## Looking through crystals of space group R3 for the right band gap

This search goes through 14 crystals of space group R3 looking for a band gap of 4.566 eV, within 0.200 eV. We run PBEsol in GPAW on one candidate at a time.

Earlier calculations already give the formation energy of each candidate, listed below.

```json
[
  {"candidate": "Cd2WGeO6", "formation energy (eV/atom)": -1.5229},
  {"candidate": "Ti3InO6", "formation energy (eV/atom)": -2.5436},
  {"candidate": "Sc2Al5InO12", "formation energy (eV/atom)": -2.9697},
  {"candidate": "Sr2CaGa3Sn3H3", "formation energy (eV/atom)": -0.4757},
  {"candidate": "Nb3AlCuMo3", "formation energy (eV/atom)": -0.0498},
  {"candidate": "BaFe2SnO6", "formation energy (eV/atom)": -1.6783},
  {"candidate": "TiNi2SnO6", "formation energy (eV/atom)": -1.6474},
  {"candidate": "Co3NiSi3Ge", "formation energy (eV/atom)": -0.5565},
  {"candidate": "Mg2ZrTiO6", "formation energy (eV/atom)": -3.0653},
  {"candidate": "Li2TaNbS6", "formation energy (eV/atom)": -1.0599},
  {"candidate": "HfNiBi2O6", "formation energy (eV/atom)": -1.7470},
  {"candidate": "Y3AlO6", "formation energy (eV/atom)": -3.4194},
  {"candidate": "ScAlGaBiO6", "formation energy (eV/atom)": -2.3946},
  {"candidate": "ZrCdAu6Se6", "formation energy (eV/atom)": -0.2430}
]
```

We lean on earlier results for crystals of space group R3, in which a higher formation energy mostly goes together with a smaller band gap.

1. First up is TiNi2SnO6, with a band gap of 1.002 eV.
2. The value is too low, so we went for Mg2ZrTiO6, which has a lower formation energy of −3.0653 eV/atom. It gives 3.290 eV.
3. Too low. Going to a lower formation energy, we tried Y3AlO6 (−3.4194 eV/atom) and got 4.587 eV.

With that, we have found the crystal we wanted, and no further candidates need checking.